**Which of the crystals that contain sulfur has the wanted volume per atom?**

We have 14 crystals that contain sulfur and want one with a volume per atom of 13.7 Å³, within 0.3 Å³. The volume per atom is calculated for one candidate at a time, with PBE using VASP 6.6.1. The mean atomic mass is already known for every candidate and is listed in the table below.

| candidate | mean atomic mass (u) |
|---|---|
| Pd4Se5S3 (R3) | 76.4 |
| TaVS8 (P422) | 48.8 |
| HfSnS3O (Cm) | 68.2 |
| Cu3Bi2PS6 (P-3m1) | 69.3 |
| AuAsS (Pnma) | 101.3 |
| Ta2S5 (Cmmm) | 74.6 |
| InCuSeS (P3m1) | 72.3 |
| Mg3ZnTeS3 (Amm2) | 45.3 |
| Zn2Cd2HgSe4S (Cm) | 90.4 |
| ZnHg5Se5S (Pm) | 124.6 |
| FeS2 (Pnnm) | 40.0 |
| ZnPb2S3 (P-3m1) | 96.0 |
| Eu2SeS (R-3m) | 103.7 |
| SrScCuS3 (Cmcm) | 48.7 |

Earlier results for crystals that contain sulfur show that those with a higher mean atomic mass mostly have a larger volume per atom, and this guides the choice of candidates.

We begin with SrScCuS3. Its volume per atom comes out as 20.3 Å³.

Too high. FeS2, with a lower mean atomic mass of 40.0 u, comes next. It yields 13.6 Å³.

This matches the target within the tolerance, so this crystal is the one we were looking for.